Our goal here is a volume per atom of 13.145 Å³ for AuO2F6 (P-1), within 0.010 Å³. We vary the biaxial strain in the (001) plane and calculate each setting with rev-vdW-DF2 in VASP. Here the calculations cover 0, +1.5, +3 and +4.5 % and no other settings.

At 0 %, our first calculation gives 12.973 Å³. Right now we are too low. Here the physics helps: stretching a crystal usually gives it more volume. That points us to +3 %, which gives 13.191 Å³.

Since 0 % and +3 % bracket the target, we go to +1.5 %, between the two, and get 13.150 Å³. Close enough: the result sits within the tolerance, so the search ends here. We can interpolate between the runs to find where exactly 13.145 Å³ falls: at about +1.46 %.